The target was an ionisation energy of 5.96 eV, within 0.04 eV, among 12 films that contain aluminium. Calculations used r2SCAN in VASP 6.6.1, one candidate at a time. Before these calculations, the structures were relaxed with PBE. Each candidate's band gap, as obtained in earlier calculations, is given in the following table.

| candidate | crystal structure | film | band gap (eV) |
|---|---|---|---|
| Sc2Al3GaN6(100) | C2/m | 13.6 Å | 1.118 |
| LiAlO2(11-20) | R-3m | 7.1 Å | 3.905 |
| AlIn4As4P(11-20) | R3m | 4.3 Å | 1.996 |
| Al4Bi2SbP(11-20) | P3m1 | 8.7 Å | 1.197 |
| Al2CO(100) | Ima2 | 7.9 Å | 0.660 |
| Al2InSb2As(11-20) | P3m1 | 8.7 Å | 1.125 |
| AlP(10-10) | wurtzite | 10.1 Å | 2.170 |
| GaAlSb2(11-20) | R3m | 8.8 Å | 0.939 |
| Al2Ga2InAs5(11-20) | R3m | 4.1 Å | 2.032 |
| AlIn2As2P(010) | Cm | 8.4 Å | 1.611 |
| Al4Ga2As3P3(100) | – | 8 Å, P at the surface | 1.535 |
| Al2PN(11-20) | P3m1 | 7.0 Å | 1.964 |

Earlier data on films that contain aluminium linked a larger band gap with a higher ionisation energy in most cases. This relation, limited to films that contain aluminium, directed the search. The search began with GaAlSb2(11-20), which gave 4.93 eV. The result lay below the target. The next candidate, AlP(10-10), had a larger band gap (2.170 eV) and gave 5.96 eV. This was the crystal sought, and the search for 5.96 eV ended after two runs.